This section determines the biaxial strain in the (001) plane at which P3N5 (Imm2) has a minimum direct gap of 3.07 eV, within 0.01 eV, using PBE in Quantum ESPRESSO 7.5. Structural relaxation preceded the calculations and was done with LDA. Runs are restricted to -3.6, -2.4, -1.2 and 0 %, and no intermediate settings can be computed.

The first run, at 0 %, gives 3.28 eV. A value that is too high, from a first run at an extreme setting, leaves settings on one side only. Next in line was -2.4 %, which gave 3.17 eV. From a linear estimate through the last two runs, the target lies at about -4.6 %. The closest setting, -3.6 %, gives 3.07 eV. The target of 3.07 eV is met within the tolerance, and no further runs are needed.